At what pressure does the minimum direct gap of GaP (zinc blende) reach 2.377 eV, within 0.010 eV? Calculations with r2SCAN in GPAW answer this. We may pick from 0, 0.5, 1 and 2 GPa. No other setting can be run.

The first run, at 0 GPa, gives 2.279 eV.
At the end of the range, the first run gave a value that is too low. That leaves settings on one side only. Next is 0.5 GPa, which gives 2.330 eV.
Draw a straight line through the last two results. It hits the target at about 0.96 GPa. We run the nearest setting, 1 GPa, and get 2.378 eV.
Close enough. The target of 2.377 eV is reached, and the search ends after three runs.